We're looking among 12 crystals of space group P4/mmm for one with a mean nearest-neighbour distance of 2.056 Å, to within 0.060 Å. We work through them one by one, using PBE in GPAW. What we do know up front is the mean atomic mass of every candidate:

| candidate | mean atomic mass (u) |
|---|---|
| CaZrAl2O6 | 28 |
| NaTl | 114 |
| MgIn | 70 |
| NbAlSn2O6 | 45 |
| CsKAu2 | 141 |
| Al5Pt | 55 |
| Mn2CoPd | 69 |
| MgCdS2 | 50 |
| TaVRu2 | 109 |
| Cr2CN | 33 |
| TiVPb2O6 | 61 |
| SrCa | 64 |

Here's a helpful pattern: among crystals of space group P4/mmm, the mean atomic mass and the mean nearest-neighbour distance tend to rise together. A higher mean atomic mass mostly means a larger mean nearest-neighbour distance.

The first candidate is NaTl, which gives 3.332 Å. The value being too high, the search turns to MgCdS2, which has a lower mean atomic mass (50 u). Its calculated value is 2.687 Å. Since the result is above the target, we pick CaZrAl2O6 with its lower mean atomic mass of 28 u. That gives 1.988 Å. Fitting a straight line through the last two results, we'd want a mean atomic mass of roughly 30 u. Cr2CN comes closest among the rest at 33 u. It gives 2.055 Å. Cr2CN comes out at 2.055 Å, within range of 2.056 Å. We're done after four runs.